Which of 11 crystals that contain scandium has a maximum zone-centre phonon frequency without LO shift of 653.91 cm⁻¹ within 20.00 cm⁻¹? Maximum zone-centre phonon frequency without LO shift is calculated one candidate at a time with LDA in GPAW. Below are the volumes per atom of all candidates, as calculated earlier.

```
candidate,structure,volume per atom (Å³)
ScGaAg2,Heusler,16.5
ScAu2,I4/mmm,17.5
ScGe,rock salt,19.6
ScInN2,P4/mmm,11.5
YScN2,P4/mmm,12.5
NaScS2,R-3m,18.9
ScNbO4,P-4m2,10.0
ScRhSe,half-Heusler,17.7
ScIn3Te4,I-42m,29.1
ScInPd2,Heusler,16.5
ScAlO3,R32,9.8
```

The search is guided by earlier results for crystals that contain scandium: where the volume per atom is larger, the maximum zone-centre phonon frequency without LO shift is mostly lower.

1. The first candidate, ScGe, gives 257.71 cm⁻¹.
2. Since the result falls short, the next pick has a smaller volume per atom: ScAlO3 at 9.8 Å³, yielding 688.87 cm⁻¹.
3. By a straight line through the last two results, the target lies near a volume per atom of 10.6 Å³. ScNbO4, at 10.0 Å³, comes nearest and gives 667.25 cm⁻¹.

Close enough to 653.91 cm⁻¹, so this is the crystal sought.